Search of crystals that contain mercury for a set value of transverse speed of sound

Calculations with MACE-MPA-0 in MACE are used to find, among 10 crystals that contain mercury, one whose transverse speed of sound is 1.557 km/s within 0.020 km/s. Candidates are taken one at a time. The table below gives the known mean atomic mass of each candidate.

| candidate | structure | mean atomic mass (u) |
|---|---|---|
| Mg2CuHg3O6 | C2/m | 67.5 |
| Li3Hg | Cu3Au type | 55.4 |
| ZnHg3Se2S2 | Cm | 111.2 |
| Hg5Se2S3 | R3m | 125.7 |
| KHgTe | C2/m | 122.4 |
| HgGeO3 | R-3c | 64.2 |
| AlCu5Hg2 | I4/mmm | 93.2 |
| Cd3Hg3SeS5 | P3m1 | 98.2 |
| HgCdSe2 | P4/mmm | 117.7 |
| Mg2Hg2SeS3 | R3m | 78.1 |

The choice is guided by earlier results for crystals that contain mercury: within that group, those with a higher mean atomic mass mostly show a lower transverse speed of sound. Beginning with KHgTe, the result is 1.085 km/s. Since the result falls short of the target, Cd3Hg3SeS5 is chosen next for its lower mean atomic mass of 98.2 u. Its value is 1.534 km/s. On a straight line through the two latest results, the target corresponds to a mean atomic mass of about 97.0 u. Among the remaining candidates AlCu5Hg2 is nearest, with 93.2 u. Its value is 1.544 km/s. The search therefore ends here, after three runs, with this crystal as the answer.